Searching crystals that contain platinum for a target Debye temperature

The aim was to find, among 10 crystals that contain platinum, a crystal whose Debye temperature equals 289.14 K to within 4.00 K. Each candidate was calculated in turn using EAM in LAMMPS. The mean nearest-neighbour distance of each candidate, as obtained in earlier calculations, appears in the table below.

```
candidate               mean nearest-neighbour distance (Å)
Pd2Pt3 (C2/m)                                          2.74
Ag5Pt3 (R-3m)                                          2.78
Co5Ni4Pt (P3m1)                                        2.49
Fe2Ni5Pt (Pmm2)                                        2.49
Fe3CoNi5Pt3 (Pmm2)                                     2.54
Fe2Co2NiPt (Amm2)                                      2.44
CoNiPt2 (Cmmm)                                         2.60
Fe2NiPt5 (I4/mmm)                                      2.66
Fe3Co2Pt7 (P-4m2)                                      2.63
CoNi5CuPt (I2_12_12_1)                                 2.49
```

Among crystals that contain platinum, earlier results show that a larger mean nearest-neighbour distance generally goes with a lower Debye temperature. This trend guided the choice of candidates. The initial candidate was Fe2Co2NiPt, whose Debye temperature came out at 355.84 K. Since the value was too high, CoNiPt2 was calculated next, its mean nearest-neighbour distance of 2.60 Å being larger. The result was 276.26 K. Linear estimation from the two most recent results points to a mean nearest-neighbour distance of about 2.57 Å. Among the remaining crystals, Fe3CoNi5Pt3, with 2.54 Å, is closest and gave 303.79 K. On the basis of the results obtained so far and the rule that guided the search, the sought crystal should have a mean nearest-neighbour distance between 2.54 Å and 2.60 Å. None of the untried candidates falls within this range. The closest value found was that of CoNiPt2, at 276.26 K.